### Finding the biaxial strain in the (100) plane that gives Rb6Br5Cl (C2/m) the wanted minimum direct gap

We're searching for the biaxial strain in the (100) plane that gives Rb6Br5Cl (C2/m) a minimum direct gap of 4.982 eV, plus or minus 0.007 eV, by running r2SCAN in VASP 6.6.1 at several settings. We can only run the calculation at a fixed set of settings, namely -1, -0.5, 0 and +1 %.

At 0 %, the first calculation comes out at 4.938 eV. The result is too low. To find out which direction helps, we make a second run at -1 %, which comes out at 4.998 eV.

If we draw a straight line through the last two runs, it reaches the target at about -0.73 %. The nearest setting we can use is -0.5 %, and that gives 4.978 eV. This result is within the tolerance, which ends the search.